For ZnIn2S4 (P6_3mc), the goal is a mean nearest-neighbour distance of 2.4333 Å within 0.0006 Å, and the strain along [1-100] under uniaxial stress that gives it is sought through PBE+D3(BJ) calculations in the unnamed code. Only the settings -3, -2, -1 and 0 % were available for the runs.

The search begins at 0 %, with a result of 2.4453 Å.
So far the result is too high, and because stretching a crystal usually moves its atoms apart, the search moves to −2 %. There the calculation gives 2.4375 Å.
Drawing a straight line through the last two results puts the target at about −3.1 %. Of the available settings, −3 % is nearest, and it gives 2.4336 Å.
Here the target of 2.4333 Å is met within the tolerance, after three runs in total.